**Finding the share of Ga replaced by Tl at which Ga5In3C6 (Pm) has the wanted density**

We want to find the share of Ga replaced by Tl at which the density of Ga5In3C6 (Pm) comes to 7.1 g/cm³, to within 0.2 g/cm³, using PBEsol calculations in VASP. The setup allows runs at 0, 20, 60, 80 and 100 % only, and nothing in between.

Our first calculation was done at 60 %. It gives 8.3 g/cm³. Too high, and with one run we do not know in which direction to change the setting. The second run, at 100 %, gives 9.4 g/cm³.

A straight line through the last two runs reaches the target at about 16 %. The nearest setting available is 20 %, and it gives 7.0 g/cm³. That meets the target of 7.1 g/cm³ within the tolerance, which ends the search after three runs.